### Finding the right share of Al replaced by Sc for a target density in AlN (zinc blende)

For AlN (zinc blende), I searched for the share of Al replaced by Sc that sets its density to 3.451 g/cm³, within 0.010 g/cm³, using PBEsol in Quantum ESPRESSO. Only the following settings could be computed: 0, 25, 50, 75 and 100 %.

The first calculation, at 25 %, comes out at 3.323 g/cm³.

The result is too low, and I do not yet know which way to turn. At 0 %, I get 3.248 g/cm³.

Drawing a straight line through the last two results, I expect the target near 68 %. I ran the closest available setting, 75 %, and got 3.426 g/cm³.

That step went the right way but not far enough, so I went further, to 100 %. It gives 3.455 g/cm³.

This is within the tolerance, so the search is over.

Here is the full record of those runs, in the order they were made.

| share replaced (%) | density (g/cm³) |
|---|---|
| 25 | 3.323 |
| 0 | 3.248 |
| 75 | 3.426 |
| 100 | 3.455 |